The biaxial strain in the (0001) plane at which the volume per atom of MgZnO2 (P-6m2) comes to 11.458 Å³, within 0.020 Å³, is sought. Calculations were performed with CHGNet 0.3.0 in the chgnet package. No settings other than -3, -2, -1 and 0 % were considered in the calculations.

A first run is made at 0 %. It gives 11.598 Å³. The next run used -1 %, which gave 11.460 Å³. This setting was chosen on the side indicated by physics, since stretching a crystal usually gives it more volume and the preceding value was too high. The deviation from the target is within the tolerance. The search was therefore closed.